The question is at which strain along [100] under uniaxial stress the uniaxial stress of Si4GeSn2C5 (Pm) reaches −1.232 GPa, within 0.300 GPa. I answer it with PET-OMat-S calculations in UPET. The settings open to me are -1, -0.5, +0.5 and +1 %. Nothing in between can be run.

My first setting was +1 %, which gives 2.572 GPa.

The value so far is too high. Since more stretching needs more tensile stress, I moved to −0.5 %, which gave −1.211 GPa.

The result is within tolerance of the target, so no further runs are needed. Total: two runs.